**Searching nitrogen vacancies for a target defect formation energy**

Among 16 nitrogen vacancies, which one has a defect formation energy of 4.0 eV, within 0.1 eV? We calculate the defect formation energy one candidate at a time with PBEsol in Quantum ESPRESSO 7.5.

Earlier calculations provide the maximum shift of a host atom for all of the candidates, collected in this table:

```
candidate  crystal structure                                                    defect  max. shift of a host atom (Å)
Ge2SiN4                   Pm                 N vacancy (site 8 of 8), cell of 27 atoms                          0.171
YSc2InN4                P2/m  N vacancy (next to 2 In, 3 Sc and 1 Y), cell of 31 atoms                          0.138
Ti5CN4                  C2/m                 N vacancy (site 1 of 2), cell of 29 atoms                          0.113
TiTaWN3                 P3m1        N vacancy (next to 3 Ta and 3 W), cell of 23 atoms                          0.030
ZrHfCN                   R3m                               N vacancy, cell of 27 atoms                          0.067
V4C3N                  Pm-3m                               N vacancy, cell of 31 atoms                          0.151
Ti4NbN5                 C2/m       N vacancy (next to 1 Nb and 5 Ti), cell of 29 atoms                          0.090
Al3InN4                 P3m1                 N vacancy (site 1 of 4), cell of 31 atoms                          0.068
HfMoCN                  P3m1                               N vacancy, cell of 35 atoms                          0.030
TaMoN2                 P-3m1                               N vacancy, cell of 35 atoms                          0.019
Y3Sc5N8                 Pmm2                 N vacancy (site 1 of 6), cell of 31 atoms                          0.099
Ge3N4                 P6_3/m                 N vacancy (site 2 of 2), cell of 27 atoms                          0.112
Ta5NbN6                  P-6                               N vacancy, cell of 35 atoms                          0.100
AlGaB4N6                  Pm                 N vacancy (site 3 of 6), cell of 23 atoms                          0.176
Zr2HfN3               I4/mmm       N vacancy (next to 4 Hf and 2 Zr), cell of 29 atoms                          0.063
Sc5InN6                 P2/m                 N vacancy (site 4 of 4), cell of 23 atoms                          0.076
```

So, going by earlier results for nitrogen vacancies, a larger maximum shift of a host atom mostly means a lower defect formation energy, and that is how the candidate is chosen.

First up is the N vacancy in AlGaB4N6, which gives 2.5 eV.

We're below the target, so we pick the N vacancy in Ta5NbN6, whose maximum shift of a host atom of 0.100 Å is smaller. That gives 3.7 eV.

Drawing a straight line through the last two points, the target should sit near a maximum shift of a host atom of 0.081 Å. The closest remaining candidate is the N vacancy in Sc5InN6, at 0.076 Å, which gives 4.0 eV.

The result for the N vacancy in Sc5InN6 is 4.0 eV, close enough to 4.0 eV, and that took three runs in total.